## A search among crystals that contain calcium for a given band gap

The task is to identify which of 12 crystals that contain calcium has a band gap within 0.3 eV of 8.6 eV, calculating the band gap with HSE06 in VASP 6.6.1 for one candidate at a time. The geometries come from a prior relaxation with PBE. The mean atomic mass of each candidate is already known and listed below.

```
candidate	structure	mean atomic mass (u)
CaF2	rutile	26
CaY2Se4	spinel	76
Ca2PbP2	P-4m2	70
Ca2ZrTiO6	C2/m	32
CaGaSnH	P3m1	57
SrCaTi2O6	P4/mmm	32
CaTiO3	R3m	27
CaTi2SnO6	P4/mmm	35
Ca2I2O	Cmmm	70
CaZrAl2O6	R32	28
CaMgF4	Pmmn	23
CaTi2PbSO5	Amm2	46
```

The search draws on a trend seen earlier for crystals that contain calcium: a higher mean atomic mass mostly comes with a smaller band gap.

1. The search begins with CaY2Se4, which gives 3.1 eV.
2. Below target, so the search moves to CaTi2SnO6, with a lower mean atomic mass (35 u), and obtains 2.7 eV.
3. The result for CaTi2SnO6 departs from the expected trend, which shows that the mean atomic mass is only a rough guide. The search proceeds. To bring the value up, CaMgF4 is chosen for its lower mean atomic mass of 23 u. It yields 8.5 eV.

This crystal meets the target of 8.6 eV, and the search stops here.